A density of states near the Fermi level of 0.66 states/eV per atom, within 0.03 states/eV per atom, is the target for a search among 9 films that contain nickel. Each candidate is calculated in turn with PBEsol in Quantum ESPRESSO 7.5. For each candidate, the mean nearest-neighbour distance has been obtained in earlier calculations. The values are as follows.

| candidate | crystal structure | film | mean nearest-neighbour distance (Å) |
|---|---|---|---|
| NiPtSi2(110) | P4mm | 4.6 Å | 2.3339 |
| TaNiB2(001) | Pnma | 8.1 Å | 1.9754 |
| FeNi(10-10) | R-3m | 5.7 Å | 2.4148 |
| NiW3(111) | Cu3Au type | 6.7 Å | 2.6746 |
| Al2CoNi(001) | P2_1 | 4.6 Å | 2.3404 |
| CoNiSi4(100) | Pmmn | 5.7 Å | 2.2924 |
| TiNiSi2(100) | Pmn2_1 | 9.5 Å | 2.3813 |
| BaNiAgP2(100) | I-4m2 | 4.1 Å | 2.4211 |
| Fe3NiB2(110) | Fmm2 | 7.2 Å | 2.0290 |

Among films that contain nickel, a larger mean nearest-neighbour distance has mostly gone with a higher density of states near the Fermi level in earlier results. The choice of candidate is guided by this.

1. The search starts with FeNi(10-10), which gives 1.11 states/eV per atom.
2. A smaller mean nearest-neighbour distance is sought because the last value is too high. The candidate Fe3NiB2(110) (2.0290 Å) is taken and gives 0.65 states/eV per atom.

This result is close enough to 0.66 states/eV per atom, and the crystal is taken as the one sought. In total, two runs were made.